At which biaxial strain in the (001) plane does the volume per atom of FeNi3 (Cu3Au type) reach 11.04 Å³, within 0.01 Å³? This is answered by calculations with CHGNet 0.3.0 in the chgnet package. Calculations are available only at the following settings: -2, -1, 0, +1 and +2 %.

The first run, at 0 %, gives 10.92 Å³. The value so far is too low. Since stretching a crystal usually gives it more volume, the next setting is +2 %, which gives 11.03 Å³. The target is reached within the tolerance after two runs, and the search ends here.